The question is which of 12 crystals of space group I-4m2 that contain arsenic has a band gap of 0.349 eV, within 0.060 eV. I answer it by calculating the candidates one after another with PBE+D3(BJ) in GPAW 26.7.0.

I start from earlier calculations, which give the mean nearest-neighbour distance for every candidate:

\begin{tabular}{lr}
\hline
candidate & mean nearest-neighbour distance (Å) \\
\hline
AlIn2As3 & 2.5527 \\
Ga3As2P & 2.4284 \\
GaIn2As3 & 2.5642 \\
AlGa2As3 & 2.4614 \\
In3SbAs2 & 2.6824 \\
Al3SbAs2 & 2.5031 \\
Al3As2P & 2.4149 \\
Al2GaAs2P & 2.4171 \\
Ga2InAs3 & 2.5059 \\
Al3AsP2 & 2.3836 \\
In3AsP2 & 2.5678 \\
In3As2P & 2.6015 \\
\hline
\end{tabular}

Among crystals of space group I-4m2 that contain arsenic, earlier results show that a larger mean nearest-neighbour distance mostly goes with a smaller band gap. I let this guide which candidate to try. The first calculation, for Al3SbAs2, gives 1.189 eV. The value is above the target. I therefore chose In3SbAs2, with its larger mean nearest-neighbour distance of 2.6824 Å, and got 0.000 eV. Drawing a straight line through the two latest results suggests a mean nearest-neighbour distance of roughly 2.6298 Å. The closest remaining crystal is In3As2P, at 2.6015 Å, which yields 0.000 eV. Since the result is too low, I moved to AlIn2As3, whose mean nearest-neighbour distance is smaller at 2.5527 Å. The result is 0.340 eV. I therefore ended the search here, since this is the crystal I set out to find.